This entry seeks, among 12 crystals that contain phosphorus, one with a maximum zone-centre phonon frequency without LO shift of 414.57 cm⁻¹, within 30.00 cm⁻¹. The maximum zone-centre phonon frequency without LO shift is calculated for one candidate at a time with AM05 in VASP 6.6.1. The mean atomic mass of each candidate is already known:

```
candidate   structure  mean atomic mass (u)
La2Be3P4        P-6m2                    48
Al2SbP            R3m                    52
SrPbPBr          Pmm2                   101
Ga3CuP2Se2      P-4m2                    62
Al4SbP3         P-43m                    40
HfPN3            Amm2                    50
B3PN2           I-4m2                    15
YP          rock salt                    60
InP          wurtzite                    73
CaPbPBr          Pmm2                    90
In3Sb2P          Imm2                   103
B6P              R-3m                    14
```

In earlier results for crystals that contain phosphorus, crystals whose mean atomic mass is higher mostly had a lower maximum zone-centre phonon frequency without LO shift. The search follows this rule within the family.

1. The search opens with B6P, whose maximum zone-centre phonon frequency without LO shift comes out as 1059.51 cm⁻¹.
2. With the result too high, Ga3CuP2Se2 is chosen for its higher mean atomic mass of 62 u. It returns 362.39 cm⁻¹.
3. Linear estimate: a mean atomic mass near 58 u. The closest remaining candidate is YP, at 60 u, with a result of 255.25 cm⁻¹.
4. With YP, the result moves the wrong way, which shows that mean atomic mass alone does not decide the outcome. With the result too low, La2Be3P4 is chosen for its lower mean atomic mass of 48 u. It returns 716.80 cm⁻¹.
5. From a linear estimate the target lies near a mean atomic mass of 56 u. Among the candidates left, Al2SbP at 52 u is closest. It returns 412.46 cm⁻¹.

The search ends here, since this crystal meets the target of 414.57 cm⁻¹.